### Looking through crystals with the rock-salt structure for the density we are after

We have 10 crystals with the rock-salt structure. We want one with a density of 4.2 g/cm³, give or take 0.2 g/cm³. Each candidate is calculated separately with r2SCAN in VASP 6.6.1. For each candidate, the mean atomic mass is already known. Here it is:

```
candidate  mean atomic mass (u)
CaTe                       83.8
KF                         29.0
LaP                        84.9
ErP                        99.1
LuS                       103.5
ErSb                      144.5
YSe                        83.9
LaTe                      133.3
LuTe                      151.3
TlSe                      141.7
```

Earlier results give us a hint for crystals with the rock-salt structure. Those with a higher mean atomic mass mostly have a higher density as well. We let this guide the choice.

The search begins with KF. Its density is 2.6 g/cm³.

That is too low. So we want a crystal whose mean atomic mass is higher. We take CaTe, with a mean atomic mass of 83.8 u. It gives 4.3 g/cm³.

This meets 4.2 g/cm³ within the tolerance. So the search has found its crystal.